Goal: a density of 3.0 g/cm³ (tolerance 0.1 g/cm³) for LiZnAs (half-Heusler), by adjusting the share of Zn replaced by Mg. Method: PET-OMAD-S in UPET. My runs are restricted to a fixed set of settings, namely 0, 25, 50, 75 and 100 %.

At 25 %, the first result was 4.3 g/cm³.

The value is above the target. To find the direction, I tried 0 %, which gave 4.8 g/cm³.

The linear estimate from the two latest runs is 90 %. Taking the nearest setting, 100 %, I obtained 3.0 g/cm³.

The result lies within the tolerance of the target, so no further runs are needed.